## Progress report: pressure and the density of SnO2 (rutile)

For SnO2 (rutile), I want to know at which pressure the density equals 7.063 g/cm³ to within 0.010 g/cm³. I run UPET with PET-OMAD-S at a series of settings to find out. I can only run calculations at the following settings: 0, 1.5, 3 and 6 GPa.

I started at 3 GPa, which gives 6.960 g/cm³.

The value so far was too low. Since pressure raises the density, I moved to 6 GPa, on the side this points to, and obtained 7.062 g/cm³.

With that, the target of 7.063 g/cm³ is met within the tolerance, after two runs in total.